Strain along [11-20] under uniaxial stress as a control on the volume per atom of Al2SbAs (R3m)

This search looks for the strain along [11-20] under uniaxial stress that brings the volume per atom of Al2SbAs (R3m) to 26.29 Å³ within 0.03 Å³. All runs use PET-MAD-S 1.6 in UPET 0.3.1. Runs are possible at -2, -1, 0, +1 and +2 % only, so the answer has to be one of these settings.

The first run, at 0 %, gives 26.16 Å³.

It is known that stretching a crystal usually gives it more volume. With the current value too low, this points to +1 %, and the result there is 26.28 Å³. The run at +1 % gives 26.28 Å³, which meets the target of 26.29 Å³, after two runs in all.